Using SevenNet with SevenNet-0, we determine the strain along [11-20] under uniaxial stress at which the volume per atom of CrCdSe2 (R3m) comes to 27.23 Å³, allowing a tolerance of 0.01 Å³. Runs are limited to -2, -1, 0, +1 and +2 %, and no intermediate settings are available.

We begin at −1 %, which gives 27.09 Å³. So far the value is too low. It is known that stretching a crystal usually gives it more volume. The search therefore moves to 0 %, which gives 27.14 Å³.

From the last two runs, a linear estimate puts the target at roughly +1.8 %. The run at +2 %, the nearest available setting, gives 27.23 Å³. The result is within the tolerance of the target value, so no further runs are needed.

The following table collects all of these runs in the sequence in which they were performed.

| strain (%) | volume per atom (Å³) |
|---|---|
| −1 | 27.09 |
| 0 | 27.14 |
| 2 | 27.23 |